We want to know at which biaxial strain in the (001) plane the volume per atom of Hf2TiNbO8 (Cmmm) comes to 11.98 Å³, allowing a deviation of 0.02 Å³. Calculations with PBEsol in VASP 6.6.1 give the answer. You may choose only among 0, +0.8, +1.6 and +2.4 %, since no other settings can be run.

At +0.8 %, the first run gives a value of 11.86 Å³. To correct a value that is too low, we use the fact that stretching a crystal usually gives it more volume. This leads to +1.6 %, and the run gives 11.98 Å³. That is close enough to 11.98 Å³, and no further runs are needed.